Search over biaxial strain in the (11-20) plane for TaNbN2 (P-6m2). Target density: 11.334 g/cm³ within 0.020 g/cm³. Each run is a PBE calculation in SIESTA. Calculations can be done for 0, +1, +2 and +3 % and for no other settings.

Run 1, at 0 %: 11.643 g/cm³. The value so far is too high. It is known that stretching a crystal usually lowers its density. So the next setting is +2 %. It gives 11.323 g/cm³.

The target was 11.334 g/cm³. This result is within the tolerance. No further runs are needed. An interpolated estimate for exactly 11.334 g/cm³: about +1.93 %.